This entry records a search for the strain along [100] under uniaxial stress at which GaAl3N4 (Pm) has a mean nearest-neighbour distance of 1.9021 Å, to within 0.0006 Å. All runs use PET-OMAD-S in UPET. The accessible settings are limited to 0, +1.2, +2.4 and +3.6 %, and the answer is therefore confined to these values.

Starting at 0 %, the calculation yielded 1.8975 Å.
It is known that stretching a crystal usually moves its atoms apart. As the present value is too low, the search moved to +2.4 %, which gave 1.9060 Å.
A straight line through the last two runs reaches the target at about +1.3 %. The nearest available setting, +1.2 %, gave 1.9021 Å.
This result falls within the accepted tolerance around the target of 1.9021 Å. No further setting was tested.

A complete record of the runs, arranged in the order in which they were performed, is given below.

| strain (%) | mean nearest-neighbour distance (Å) |
|---|---|
| 0 | 1.8975 |
| 2.4 | 1.9060 |
| 1.2 | 1.9021 |